We search 15 crystals that contain aluminium for an effective hole mass of 0.382 mₑ, allowing a deviation of 0.030 mₑ. The calculations, one candidate at a time, use rev-vdW-DF2 in VASP 6.6.1.

Earlier calculations already give the band gap for each candidate, as listed in the following table.

\begin{tabular}{lrr}
\hline
candidate & structure & band gap (eV) \\
\hline
Al2TeSe & P3m1 & 0.97 \\
Al4TeSe2S & P3m1 & 0.68 \\
AlSiPS & P3m1 & 0.91 \\
AlInTeSe & P3m1 & 0.34 \\
AlSe & P6\_3/mmc & 1.10 \\
AlGaBN3 & Cmcm & 2.35 \\
AlB4P2N3 & Cm & 0.66 \\
TaAlPb2O6 & P4/mmm & 1.50 \\
AlBN2 & P-3m1 & 1.99 \\
AlB3P2N2 & Cm & 0.84 \\
AlSbO3 & P4mm & 1.12 \\
AlB5P3N3 & P-6m2 & 0.59 \\
AlGa2B3N6 & R3 & 2.21 \\
Al2B4P3N3 & Amm2 & 0.62 \\
AlB3P2N2 & Pmm2 & 0.53 \\
\hline
\end{tabular}

Among crystals that contain aluminium, earlier results show that the effective hole mass is mostly larger when the band gap is larger, which gives us a sensible order in which to test the candidates.

1. The calculation for AlB4P2N3, our first candidate, yields 0.505 mₑ.
2. The result lies above the target. Following the rule of thumb, we pick a crystal whose band gap is smaller, namely AlB3P2N2 (Pmm2) (0.53 eV), and obtain 0.373 mₑ.

This matches the target of 0.382 mₑ, so the search stops after two runs.